Matching a set longitudinal speed of sound: survey of crystals of space group Fm-3m

Which of 12 crystals of space group Fm-3m has a longitudinal speed of sound of 4.445 km/s, within 0.100 km/s? Candidates are calculated one by one, using PBEsol in SIESTA.

The volume per atom of each candidate is known from earlier calculations and is listed below.

```
candidate,volume per atom (Å³)
SrHf2PbO6,13.862
Ba2TaRuO6,13.101
Cs2YAgF6,19.213
Cs2TaNbO6,13.743
LaMg3,25.596
Ca6SiGeN2,21.529
BaSrTa2O6,13.255
Ba2ZrPbO6,15.254
Cs2YAgCl6,29.547
K2PtCl6,24.985
Sr6BiSbN2,27.384
Ba2YTaO6,14.919
```

In crystals of space group Fm-3m, earlier calculations show the longitudinal speed of sound tending to be lower when the volume per atom is larger. Candidates are chosen with this in mind.

First candidate: Ba2YTaO6, giving a longitudinal speed of sound of 6.092 km/s.

The value exceeds the target. We therefore moved to Ca6SiGeN2, whose volume per atom is larger at 21.529 Å³, and obtained 6.481 km/s.

The result for Ca6SiGeN2 does not follow the trend with volume per atom, so the volume per atom is clearly not all that counts. Since the value is too high, the search moves to a larger volume per atom and takes Cs2YAgCl6 (29.547 Å³), which yields 3.486 km/s.

The straight line through the two latest results meets the target at a volume per atom of about 26.980 Å³. Among the remaining crystals Sr6BiSbN2, with 27.384 Å³, is closest, and its result is 4.447 km/s.

This crystal fits the target, and the search stops here.